For LiHO (P4/nmm), the electron affinity depends on the number of layers. Using r2SCAN+D3(BJ) in VASP 6.6.1, we search for the number of layers that gives 0.627 eV, within 0.006 eV. Consider only 1, 2, 3 and 4 layers, since runs at any other setting are not possible here.

The first run, at 1 layer, gives 0.709 eV. The first value is too high, and it was obtained at an end of the range. Only one direction is left. Setting 3 layers gives 0.599 eV. We next take 2 layers, between 1 layer and 3 layers, whose results enclose the target. It gives 0.628 eV. The result is within the tolerance of the target value, so no further run is needed. The search took three runs.